## Finding the biaxial strain in the (0001) plane at which TaFeS4 (P-6m2) has a given maximum atomic spin moment

Find the biaxial strain in the (0001) plane for which the maximum atomic spin moment of TaFeS4 (P-6m2) equals 1.690 μB, within 0.010 μB. The calculations use rev-vdW-DF2 and run in VASP. The allowed settings are 0, +1.5, +3 and +4.5 %. We cannot run a calculation at any other setting.

First, a run at 0 %. This gives 1.465 μB.

Step 2. The value from the first run is too low. That run used an end setting, so all remaining settings lie on one side of it. We take +3 % next. The result is 1.576 μB.

Right direction, not far enough. Next is +4.5 %, which gives 1.689 μB.

This value is close enough to the target of 1.690 μB. The search stops here.